Setting the density of Al2TlAsC (P4mm) by adjustment of biaxial strain in the (001) plane

The task is to determine the biaxial strain in the (001) plane at which the density of Al2TlAsC (P4mm) reaches 5.629 g/cm³, within 0.007 g/cm³. This is addressed by calculations with PBEsol in Quantum ESPRESSO. Only the following settings can be evaluated: 0, +1, +2 and +3 %.

The search begins at 0 %, which gives 5.686 g/cm³.

With the result too high, the next setting is chosen on the side indicated by physics: stretching a crystal usually lowers its density. The run at +2 % returns 5.587 g/cm³.

A linear estimate from the last two runs places the target near +1.2 %. The run is therefore made at +1 %, the closest available setting, and gives 5.633 g/cm³.

This is within the tolerance of the target, and the search ends.